The task is to find which of 10 crystals that contain phosphorus has a mean nearest-neighbour distance of 2.27 Å, within 0.03 Å. The mean nearest-neighbour distance is calculated for one candidate at a time, with PBE+D3(BJ) in VASP. The candidates and their known mean atomic mass are listed below.

```
candidate         mean atomic mass (u)
P2S3 (P2_1/c)                    31.63
NbAlP2I2 (P2/m)                  72.61
AlAsPN (P-6m2)                   36.72
AlBP2 (P-6m2)                    24.93
InBP2 (P-3m1)                    46.89
AlPSe4 (I222)                    62.31
B4AsPN2 (Imm2)                   22.14
Hg2PI (P3m1)                    139.76
AlGa2B3P6 (P3m1)                 32.06
TaPC2 (R3m)                      58.99
```

Within crystals that contain phosphorus, the mean nearest-neighbour distance is mostly larger where the mean atomic mass is higher. This rule from earlier results directs the search.

1. Candidate 1 is Hg2PI, with a mean nearest-neighbour distance of 2.62 Å.
2. This is above the target. The next crystal is AlPSe4, whose mean atomic mass of 62.31 u is lower. It gives 2.27 Å.

The target of 2.27 Å is reached within the tolerance. This crystal is the answer, found after two runs.